**FeNi (P4/mmm): search over pressure for a target lattice parameter a**

Goal: a lattice parameter a of 2.460 Å for FeNi (P4/mmm), within 0.003 Å, by tuning the pressure. Calculations: PBE in CP2K. For this, I am restricted to runs at 0, 5, 10 and 15 GPa.

I started at 0 GPa and got 2.525 Å. The current value is too high, and pressure usually shortens the lattice parameters. That points me to 10 GPa, which came out at 2.480 Å.

A straight line through the last two runs reaches the target at about 14.4 GPa. The nearest setting available is 15 GPa, which gives 2.461 Å. This is within tolerance, so the search ends after three runs.